**Adjusting biaxial strain in the (111) plane to obtain a given band gap for Na2Se (antifluorite)**

I want to find the biaxial strain in the (111) plane at which Na2Se (antifluorite) has a band gap of 3.654 eV, within 0.003 eV. For this, I run PBE0@PBE calculations in GPAW 26.7.0. The crystal structures were relaxed beforehand with PBEsol. The set of settings I can compute is fixed to -0.5, 0, +0.5 and +1 %, and no other setting can be checked.

My first calculation is at 0 %, with a result of 3.648 eV. Too low so far. Since a single point does not tell me the direction, I run at -0.5 % as well and obtain 3.661 eV. Between -0.5 % and 0 % there is no further setting to try, and the target of 3.654 eV falls between their results. Neither is within the tolerance. Closest: 0 %, giving 3.648 eV. Linear estimate for the target: about -0.23 %.